Calculations with MACE-MPA-0 in MACE are used to find the biaxial strain in the (001) plane that brings the volume per atom of YPbPS (P4/mmm) to 23.0 Å³, within 0.1 Å³. Calculations are available only at the following settings: -4.5, -3, -1.5 and 0 %.

At 0 %, the first run yields 24.8 Å³. The value so far is too high. Since stretching a crystal usually gives it more volume, the next run uses -1.5 %, which gives 24.2 Å³. A straight line through the last two runs reaches the target at about -4.5 %. The nearest available setting, -4.5 %, gives 23.0 Å³. This is within the tolerance, which ends the search after three runs.